This workflow looks for the strain along [001] under uniaxial stress that brings the uniaxial stress of Ba2TiSnO6 (P4/mmm) to -6.08 GPa, allowing a deviation of 0.50 GPa, and answers the question with PBE calculations in VASP. Runs are possible only at the following settings: -2.4, -1.2, +1.2 and +2.4 %.

A first calculation at +1.2 % yields 2.42 GPa.

It is known that more stretching needs more tensile stress. With the value so far too high, the workflow continues on the side this indicates and calculates -1.2 %, which yields -2.72 GPa.

From the last two points, a linear estimate places the target at roughly -2.8 %. The run at -2.4 %, the closest setting on offer, returns -5.76 GPa.

The result is within the tolerance, so the workflow accepts it and stops the search.